This section determines the share of Te replaced by Se at which CdTe (zinc blende) attains a lattice parameter a of 6.70 Å, within 0.02 Å, using BLYP calculations carried out in SIESTA. Calculations are available at 0, 25, 50, 75 and 100 % and at no other settings.

Starting at 100 % gives a value of 6.26 Å.

The first run was placed at one end of the range of settings, and its result came out too low. Only settings on one side are left to try, so the search moves to 50 %, which gives 6.49 Å.

Fitting a straight line to the last two runs gives an estimate of about 4 % for the target. With 0 % as the nearest available setting, the result is 6.71 Å.

Thus 0 % is the setting sought, with a value of 6.71 Å, found after three runs.